**Searching among crystals that contain molybdenum for a target maximum zone-centre phonon frequency without LO shift**

Looking for a maximum zone-centre phonon frequency without LO shift of 281 cm⁻¹ within 2 cm⁻¹ among 10 crystals that contain molybdenum, calculating one candidate at a time with EAM in LAMMPS.

Below is the mean nearest-neighbour distance per candidate, as found in earlier calculations.

```
candidate,structure,mean nearest-neighbour distance (Å)
TaMo2,Cmcm,2.7426
Ta3WMo2,P4/mmm,2.7904
TiMo8,I4/mmm,2.7189
TiMo3,Immm,2.7392
WMo3,C2/m,2.7283
Ni6WMo,P-6m2,2.5221
W3Mo4,R3m,2.7314
Ti3Mo5,C2/m,2.7285
TiTaAlMo,F-43m,2.8335
W6Mo,C2/m,2.7369
```

The choice is guided by earlier results for crystals that contain molybdenum, where a larger mean nearest-neighbour distance mostly came with a lower maximum zone-centre phonon frequency without LO shift.

TaMo2 goes first and gives 254 cm⁻¹. Too low, so we chose TiMo8, with a smaller mean nearest-neighbour distance of 2.7189 Å. It gives 280 cm⁻¹. That settles it: this is the crystal we were looking for.